Which strain along [0001] under uniaxial stress brings the density of ScTlSe2 (R-3m) to 6.85 g/cm³? We accept results within 0.01 g/cm³. Each run is done with VASP at the PBEsol level. Only the settings -3.6, -2.4, -1.2 and 0 % are available for runs.

The first run, at 0 %, gives 6.76 g/cm³. The last result is too low. The relevant physics is that stretching a crystal usually lowers its density. -2.4 % lies on the side this suggests. Its result is 6.82 g/cm³. A straight line through the last two points hits the target near -3.6 %. Running at -3.6 %, the closest setting, gives 6.85 g/cm³. This value is close enough to the target of 6.85 g/cm³. The search took three runs.